Search for the strain along [001] under uniaxial stress that gives Si7Ge3C4 (Cm) the wanted volume per atom

Using GPAW with PBE, a series of runs for Si7Ge3C4 (Cm) was made to locate the strain along [001] under uniaxial stress that gives a volume per atom of 14.498 Å³ to within 0.010 Å³. At -1.5, 0, +1.5 and +3 %, and at no other setting, runs could be performed.

Starting at +3 %, the calculation yields 14.605 Å³. Because stretching a crystal usually gives it more volume, a result that is too high points to 0 % as the next setting. That run gives 14.437 Å³. A linear estimate from the last two points puts the target near +1.1 %, so the next run is at +1.5 %, the closest available setting. It yields 14.503 Å³. With this value inside the tolerance, the search is complete.